We want to find the biaxial strain in its plane at which the band gap of HfTiAs2Br2 (single layer) comes to 1.306 eV, to within 0.010 eV, and use LDA calculations in PySCF 2.15.1 for this purpose. The crystal structures used here had been relaxed beforehand with PBE. Runs exist for 0, +1, +2 and +4 % and for no other settings, so the question has to be answered on this grid.

Our first run is at 0 %. It gives 1.239 eV. Since the first run, made at the end of the range, gave a value that was too low, every setting that could raise it lies on the same side. We take +1 % next and find 1.310 eV. With this value inside the tolerance, the search is complete after two runs.